**Following the volume per atom of Sr2ZrSnO6 (P4/mmm) as the pressure changes, up to the target value**

The question here is at which pressure the volume per atom of Sr2ZrSnO6 (P4/mmm) reaches 13.601 Å³, within 0.040 Å³, and we answer it with PBE calculations in GPAW 26.7.0. Now, runs can be done at 0, 3, 6 and 9 GPa, but not at any other setting.

Our opening run at 0 GPa yields 14.126 Å³. The value so far is too high, and since pressure lowers the volume per atom, the next setting to try is 6 GPa, which gives 13.613 Å³. That result is within the tolerance, and the search ends.